We have been determining, by calculation with PBEsol in VASP 6.6.1, which share of Si replaced by Ge gives PdPtSi2 (Pmc2_1) a lattice parameter c of 5.5494 Å to within 0.0030 Å. Our runs are restricted to 0, 6.25, 12.5 and 25 %, which means any answer must come from among these points.

At 12.5 %, the first calculation returned 5.5848 Å.
The result lay too high. To learn which way to move, we ran a second calculation at 0 %, giving 5.5487 Å.
This lies within the tolerance, so the search ended here after two runs.